A value of the biaxial strain in the (001) plane is looked for at which the strain normal to the plane of Hf2Cu (I4/mmm) lies within 0.200 % of -0.870 %. The calculations are done in VASP with PBEsol. It should be kept in mind that runs are possible at -1.6, -0.8, +0.8 and +1.6 % and at no other settings.

At -1.6 %, the first run gives 1.823 %. So far the result is too high. It is known that a crystal that is stretched in a plane usually gets thinner across it. Accordingly, +0.8 % is tried next, and -0.946 % is obtained. The difference from the target, -0.870 %, is now within the tolerance, so the search can be ended.